For IrWO4 (Cmmm), the biaxial strain in the (100) plane is varied until the in-plane stress reaches -6.4 GPa, within 0.6 GPa. Each value comes from r2SCAN in VASP. Settings available for runs: -1, -0.5, +0.5 and +1 %. Intermediate values are not covered.

The first run, at +0.5 %, gives 3.0 GPa. So far the result is too high. It is known that more stretching needs more tensile stress, so -1 % is the next setting to try. It gives -6.6 GPa.

This is within the tolerance, so the search ends. Exactly -6.4 GPa would need about -0.969 %, interpolated from the runs.